Finding the strain along [0001] under uniaxial stress that gives ScTlMo2O8 (P-3m1) a target transverse strain

We determine the strain along [0001] under uniaxial stress at which ScTlMo2O8 (P-3m1) has a transverse strain of 0.376 %. The tolerance is 0.040 %. Calculations use PBEsol as implemented in VASP 6.6.1. Calculations are available only at -2.4, -1.2, +1.2 and +2.4 %.

The initial setting is +1.2 %. It yields −0.171 %. The result to date is too low. The next step follows from the fact that a crystal that is stretched in one direction usually shrinks across it. Setting −1.2 % gives 0.196 %. A linear estimate places the target near −2.4 %. The closest available setting is −2.4 %. The run gives 0.383 %. This agrees with the target within the tolerance, and the search ends.